## Control of the band gap of Hg2SeS (P3m1) by thickness of a film with (11-20) faces

The aim was to find the thickness of a film with (11-20) faces that brings the band gap of Hg2SeS (P3m1) to 1.561 eV, within 0.040 eV. The calculations used r2SCAN in the unnamed code. Only the settings 4.2, 6.4, 8.5 and 10.6 Å can be computed.

The initial run at 8.5 Å resulted in 1.067 eV.

Since one run alone gives no direction and the value was too low, a second run followed at 4.2 Å. It yielded 1.576 eV.

This meets the tolerance. In total, the search required two runs.